For CdSiP2 (I-42d), the aim is a mean nearest-neighbour distance of 2.325 Å, within 0.001 Å. The question is what strain along [110] under uniaxial stress gets there, and r2SCAN calculations in the unnamed code answer it. Runs are possible at -2.4, -1.6, -0.8 and 0 %, and at no other settings.

The first run, at 0 %, gives 2.334 Å. It is well established that stretching a crystal usually moves its atoms apart. Given that the current value is too high, -0.8 % is the natural next choice, and it yields 2.329 Å. The last two points, joined by a straight line, suggest about -1.44 %. Taking the nearest setting, -1.6 %, the result is 2.325 Å. Close enough: the search is complete.